**Setting the volume per atom of SrTaNb2C6 (Cm) by adjusting the biaxial strain in the (010) plane**

This page records a search for the biaxial strain in the (010) plane at which the volume per atom of SrTaNb2C6 (Cm) comes to 12.39 Å³, with a tolerance of 0.02 Å³. All runs use PBE in the unnamed plane-wave code. Any answer must be taken from the settings that can actually be run, which are -3.6, -2.4, -1.2 and 0 %.

The first run, at 0 %, gives 12.70 Å³. The value so far is too high. Since stretching a crystal usually gives it more volume, the next run moves to -1.2 %, which gives 12.55 Å³. A straight line through the last two runs reaches the target at about -2.5 %. The nearest available setting is -2.4 %, which gives 12.40 Å³. That is within the tolerance, and the search is complete.